For NbSeI2 (single layer), we want to find the biaxial strain in its plane at which the electron affinity comes to 4.521 eV, within 0.020 eV. We answer this with calculations using PBEsol in Quantum ESPRESSO 7.5. We cannot choose any setting we like here. The only ones we can run are -2.4, -1.2, 0, +1.2 and +2.4 %.

To start, we run the calculation at 0 %. It gives 4.589 eV. We are too high so far. A single run does not show which way to go, so a second run at -1.2 % is needed. It gives 4.672 eV. A linear estimate from the last two runs puts the target at about +1.0 %. The nearest setting we can use is +1.2 %, which gives 4.509 eV. We have reached 4.521 eV within the tolerance, and the search ends here.